This search looked for an effective hole mass of 0.674 mₑ, within 0.070 mₑ, among 11 crystals of four elements. The effective hole mass was computed candidate by candidate with PBEsol in VASP 6.6.1. Before these calculations, the structures were relaxed with LDA.

The minimum direct gap of each candidate was known from earlier calculations and is listed below.

| candidate | minimum direct gap (eV) |
|---|---|
| InPb2SbO6 (P4/mmm) | 1.7 |
| AlGaAg2Te4 (I-4) | 0.8 |
| ScInCdO4 (R3m) | 1.3 |
| Zn3Cd2Se2S3 (R3m) | 0.8 |
| Al2InBAs4 (Pm) | 0.5 |
| Cs2In2Br3F3 (R3m) | 2.8 |
| Mg2GeSnO6 (R3) | 3.6 |
| YSc2Ga2N5 (Imm2) | 0.9 |
| YSc2Al2N5 (Imm2) | 0.8 |
| AlGaInAs3 (P3m1) | 0.3 |
| NbInPb2O6 (P4/mmm) | 1.6 |

For crystals of four elements, earlier results indicated that the effective hole mass was mostly larger when the minimum direct gap was larger. Candidates were picked on that basis.

The search began with AlGaAg2Te4, which gave 0.165 mₑ.

Below target, so the search moved to a larger minimum direct gap: NbInPb2O6 (1.6 eV) gave 0.647 mₑ.

This crystal met the target, so the search stopped here.